We searched for the strain along [001] under uniaxial stress that brought the transverse strain of Ti2Ta2AlRu5 (Amm2) to 0.303 %, within 0.060 %, using r2SCAN calculations performed with VASP. The grid of settings comprised -2, -1, +1 and +2 % only.

At +1 %, the initial calculation yielded -0.292 %. The result was too low. It is known that a crystal that is stretched in one direction usually shrinks across it. The search therefore moved to -1 %, and this run gave 0.310 %. This agreed with the target of 0.303 % within the tolerance, and no more runs were needed after two runs. An interpolation of the results indicated that exactly 0.303 % would be obtained at roughly -0.98 %.